Task: find the pressure at which Sr2HfSnO6 (P4/mmm) has a volume per atom of 13.19 Å³ (tolerance 0.02 Å³). Method: PBEsol, in GPAW 26.7.0. The admissible settings are 0, 2, 4 and 6 GPa, and no others.

At 0 GPa, the first run gives 13.64 Å³. The value is too high. Given that pressure lowers the volume per atom, the appropriate next setting is 2 GPa. The run with 2 GPa gives 13.48 Å³. A straight line through the last two runs reaches the target at about 5.6 GPa. The nearest available setting is 6 GPa, which gives 13.19 Å³. The result lies within the tolerance around the target 13.19 Å³. The search stops after three runs.